Here is a search problem. Which of these 15 crystals of three elements has a band gap on the k-point mesh of 1.90 eV to within 0.10 eV? We answer it with VASP 6.6.1 at the PBE+U level, one candidate after another. Gaps under 0.1 eV are given as zero. To guide the choice, we use the mean atomic mass, which is known for all candidates:

```
candidate	mean atomic mass (u)
K6Mn2O7 (P2_1/c)	30.4
SrV4O8 (C2/m)	32.3
MnAg6O5 (Cmcm)	65.2
Rb2MnO2 (Pbcn)	51.6
CrAgF5 (P2_1/c)	36.4
TlCo2O3 (P-1)	61.7
Eu2Cd2As3 (C2/m)	107.6
LiCrF5 (P2_1/c)	22.0
Ni2AsO5 (I4_1/amd)	34.0
Eu2CrC2 (Pnma)	76.0
GdAl3Ni2 (P6/mmm)	59.3
Na3V3O8 (P-3m1)	25.0
Gd5Ga2P (Amm2)	119.6
EuMgF4 (Cmcm)	42.0
Na4VF7 (P1)	23.0
```

This trend holds for crystals of three elements in earlier results: a higher mean atomic mass mostly comes with a smaller band gap on the k-point mesh. It helps us decide which candidate to try.

Starting with Gd5Ga2P, we get 0.00 eV. This is too low, so a crystal with a lower mean atomic mass is chosen next: TlCo2O3, with a mean atomic mass of 61.7 u. It gives 0.00 eV. Since the result is too low, LiCrF5 comes next. Its mean atomic mass of 22.0 u is lower. The calculation gives 1.98 eV. The result is close enough, so the search can stop here with this crystal.